Task: among 11 crystals of space group Cm, identify one whose formation energy is −0.83 eV/atom to within 0.03 eV/atom. The formation energy is obtained with PBE+D4 calculations in CP2K 2026.2, one crystal at a time.

The candidates are listed below with their mean atomic mass, which is known beforehand.

| candidate | mean atomic mass (u) |
|---|---|
| Ga5In2Sb5As2 | 95.5 |
| In2SbAs | 106.6 |
| Al3Ga4As3N4 | 45.8 |
| Li3PSeS3 | 28.4 |
| Al3Ga3PN5 | 32.6 |
| ZnCd3Te2SeS | 96.1 |
| Mg3CdSe2S2 | 50.9 |
| Li3PSe3S | 40.1 |
| Al3Ga2InP6 | 43.4 |
| Al2AsP | 40.0 |
| BiSb3Te3Se2S | 114.7 |

Among crystals of space group Cm, a higher mean atomic mass has mostly gone with a higher formation energy in earlier results, and we use this to choose.

The first candidate is ZnCd3Te2SeS. Its formation energy comes out at −0.50 eV/atom.

Too high. We therefore take Al3Ga4As3N4, whose mean atomic mass is lower (45.8 u), and obtain −0.50 eV/atom.

Too high, so Al3Ga3PN5 is tried next, with its lower mean atomic mass of 32.6 u. Result: −0.84 eV/atom.

That is close enough to the target, so this crystal is the answer.